Among 14 crystals that contain iron, we searched for one with a volume per atom of 10.21 Å³ to within 0.30 Å³. Each candidate was calculated in turn with LDA as implemented in VASP. The candidates and their known mean atomic mass are listed below.

| candidate | mean atomic mass (u) |
|---|---|
| Mn3Cd2Fe3 (P-6m2) | 69.6 |
| MnZn6Be6FeCo2 (I-42m) | 42.2 |
| Fe2Co2Pt (I4mm) | 84.9 |
| Fe3Co4Pt (I4/mmm) | 74.8 |
| FeS2 (Pnnm) | 40.0 |
| Fe2O3 (R-3c) | 31.9 |
| RbVFeO6 (Imma) | 32.0 |
| NdFeAsO (P4/nmm) | 72.8 |
| Li2InFeO4 (I-4m2) | 31.1 |
| Fe3Ni3Pt2 (P4mm) | 91.7 |
| HfTa2Fe (P4/mmm) | 149.1 |
| FeAs (zinc blende) | 65.4 |
| Fe4Ni (Fmmm) | 56.4 |
| Fe4Si3C (R3) | 40.0 |

In earlier results for crystals that contain iron, crystals whose mean atomic mass is higher mostly have a larger volume per atom. We rely on this trend when selecting candidates. The first candidate was Fe4Si3C, with a volume per atom of 9.90 Å³. The value was too low. The next candidate, MnZn6Be6FeCo2, has a higher mean atomic mass of 42.2 u, and it gave 10.21 Å³. It is therefore the crystal that was looked for. The search required two runs.